Among 10 crystals with the half-Heusler structure, we look for one with an elastic constant C11 within 10.0 GPa of 287.9 GPa. Calculations with LDA in Quantum ESPRESSO are run for one candidate at a time.

From earlier calculations we know the mean nearest-neighbour distance of each candidate. These values are collected below.

| candidate | mean nearest-neighbour distance (Å) |
|---|---|
| BaMgGe | 3.10 |
| TiNiGe | 2.40 |
| PtIrSi | 2.42 |
| TiPdGe | 2.53 |
| LiAlGe | 2.55 |
| SrMgGe | 2.98 |
| RuMoSi | 2.48 |
| BaHF | 2.64 |
| CaMgGe | 2.86 |
| HfPtGe | 2.63 |

For crystals with the half-Heusler structure, earlier results show that mean nearest-neighbour distance and elastic constant C11 mostly move in opposite directions: a larger mean nearest-neighbour distance usually means a lower elastic constant C11. The choice follows from this.

For the first candidate, HfPtGe, the calculation gives 238.6 GPa.

The result is below the target. We therefore turn to a crystal with a smaller mean nearest-neighbour distance, namely LiAlGe (2.55 Å), and obtain 126.3 GPa.

The rule of thumb fails for LiAlGe, whose result moved away from the target. So the mean nearest-neighbour distance is not the whole story. We continue the search. Since the value is too low, we choose TiNiGe, whose mean nearest-neighbour distance is smaller, at 2.40 Å. Its result is 283.8 GPa.

This is the crystal we were looking for, so the search ends here.